### SiSnSe4 (C2): biaxial strain in the (001) plane required for a target volume per atom

The biaxial strain in the (001) plane is sought at which SiSnSe4 (C2) has a volume per atom of 30.998 Å³, within 0.030 Å³, using calculations with PBEsol in VASP. Calculations are available only at -0.5, 0, +0.5 and +1 %.

At 0 %, the first run yields 30.576 Å³. It is known that stretching a crystal usually gives it more volume. As the current value is too low, the next run uses +1 % and gives 31.001 Å³. With this value inside the tolerance, no further runs are needed. By interpolation between the runs, the setting for exactly 30.998 Å³ is about +0.993 %.